Which of 11 crystals that contain phosphorus has a Young's modulus of 345 GPa, within 4 GPa? The Young's modulus was calculated for one candidate at a time with GFN1-xTB in tblite 0.8.0.

The mean nearest-neighbour distance of each candidate is known from earlier calculations and is listed in the table below.

| candidate | mean nearest-neighbour distance (Å) |
|---|---|
| B8P7N (P3m1) | 1.861 |
| Al3AsP2 (Cc) | 2.389 |
| InB3P4 (I-42m) | 2.091 |
| In5As3P2 (Cm) | 2.598 |
| Al6As5P (Cm) | 2.392 |
| Al4AsP3 (Pm-3m) | 2.569 |
| Al2Ga3In3P8 (C2) | 2.423 |
| AlGaInP3 (Cm) | 2.411 |
| Al5InP6 (P31m) | 2.414 |
| Al3Ga2InAs5P (Cm) | 2.421 |
| AlGaAsP (Pm) | 2.403 |

For crystals that contain phosphorus, earlier results indicate that the Young's modulus is mostly lower where the mean nearest-neighbour distance is larger. The choice of candidates follows this tendency. The search begins with In5As3P2, which gives 50 GPa. To raise the result, a candidate with a smaller mean nearest-neighbour distance is needed. B8P7N, at 1.861 Å, gives 346 GPa. This crystal meets the target within the tolerance and is the one sought.